Finding the biaxial strain in the (001) plane that gives ZnTe (zinc blende) a chosen volume per atom

At which biaxial strain in the (001) plane does the volume per atom of ZnTe (zinc blende) reach 29.677 Å³, within 0.030 Å³? Calculations with MACE-MPA-0 in MACE answer this. Calculations are available only at the following settings: -0.75, 0, +0.75 and +1.5 %.

We start at 0 % and obtain 29.864 Å³.

The value so far is too high. Since stretching a crystal usually gives it more volume, the next setting should lie on the side this indicates, so we try -0.75 %. It gives 29.684 Å³.

This is within the tolerance of the target, so the search ends here.